# Screening of crystals that contain aluminium by band gap

A crystal with a band gap of 0.38 eV, to within 0.05 eV, is to be found among 10 crystals that contain aluminium. Each candidate is calculated in turn with PBEsol+D3(BJ) in Quantum ESPRESSO 7.5. Prior to these calculations, all structures were relaxed with r2SCAN.

The candidates are listed below together with their known mean atomic mass.

```
candidate           mean atomic mass (u)
Al2Cu (I4/mmm)                      39.2
Al2InSbAs2 (Imm2)                   73.4
InAlSb2 (P3m1)                      96.3
AlInAs2 (P-3m1)                     72.9
AlGa2InAs4 (P-42m)                  72.6
AlIn2Sb2As (P3m1)                   95.8
AlN (wurtzite)                      20.5
Al3SbAs2 (P3m1)                     58.8
AlIn2AsP2 (P3m1)                    65.6
Al2AsP (P-4m2)                      40.0
```

For crystals that contain aluminium, earlier results indicate that the band gap mostly falls as the mean atomic mass rises. Candidates were therefore chosen on this basis.

1. The first candidate is InAlSb2, and its band gap comes out as 0.28 eV.
2. The last value lies below the target. Moving to a lower mean atomic mass, AlIn2Sb2As (95.8 u) is calculated, and 0.00 eV is obtained.
3. The result for AlIn2Sb2As has moved away from the target, against the rule of thumb, so the mean atomic mass is not all that counts. The search is continued. A crystal with a lower mean atomic mass is required, as the last value is too low. Al2InSbAs2, whose mean atomic mass is 73.4 u, yields 0.38 eV.

The search ends with Al2InSbAs2, which gives 0.38 eV. Three runs were needed.